### Films with (0001) faces screened for work function

We calculate the work function of 9 films with (0001) faces one after the other with PBEsol in VASP, until a value lies within 0.08 eV of 5.48 eV. The candidates and their mean nearest-neighbour distances, as obtained in earlier calculations, are as follows.

| candidate | crystal structure | film | mean nearest-neighbour distance (Å) |
|---|---|---|---|
| Zr2Ta3(0001) | R-3m | 9.8 Å | 2.716 |
| PrY2(0001) | – | 8 Å, Y at the surface | 3.114 |
| Co3Ir2(0001) | – | 10 Å, Ir at the surface | 2.437 |
| EuMg2Bi2(0001) | P-3m1 | 15.3 Å | 2.958 |
| Co(0001) | P6_3/mmc | 6.0 Å | 2.407 |
| HgSn3(0001) | P6_3/mmc | 8.2 Å | 3.185 |
| NiAgAu(0001) | – | 14 Å, Ni at the surface | 2.698 |
| LuAl3(0001) | P6_3/mmc | 6.9 Å | 2.799 |
| CrWSn4(0001) | – | 10 Å, W at the surface | 2.774 |

Earlier results for films with (0001) faces show that those with a larger mean nearest-neighbour distance mostly have a smaller work function. This guides the choice of candidates. The first candidate is HgSn3(0001), with a work function of 3.86 eV. To bring the value up, NiAgAu(0001) is chosen for its smaller mean nearest-neighbour distance of 2.698 Å. It yields 4.92 eV. Linear estimate from the last two results: a mean nearest-neighbour distance of about 2.441 Å. Nearest remaining candidate: Co3Ir2(0001) (2.437 Å). Result: 5.49 eV. This crystal fits the requirement within the tolerance, which completes the search after three runs.